The search concerned WS3 (ReO3 type): at which biaxial strain in the (001) plane would its mean nearest-neighbour distance be 2.379 Å, within 0.002 Å? It was carried out with optB88-vdW in CP2K 2026.2. Calculations could be performed at 0, +1.5, +3 and +4.5 %, and at these settings alone.

A first run was made at 0 %. It gave 2.343 Å. The current result was too low. As stretching a crystal usually moves its atoms apart, the setting was moved to +1.5 %, where the value came out at 2.354 Å. By a linear estimate through the last two points, the target lay at about +4.9 %. At +4.5 %, the nearest setting that could be used, the result was 2.378 Å. This result met the target of 2.379 Å within the tolerance, which ended the search after three runs.

The runs described above are listed in the table below in the order in which they were carried out.

\begin{tabular}{lr}
\hline
strain (\%) & mean nearest-neighbour distance (Å) \\
\hline
0 & 2.343 \\
1.5 & 2.354 \\
4.5 & 2.378 \\
\hline
\end{tabular}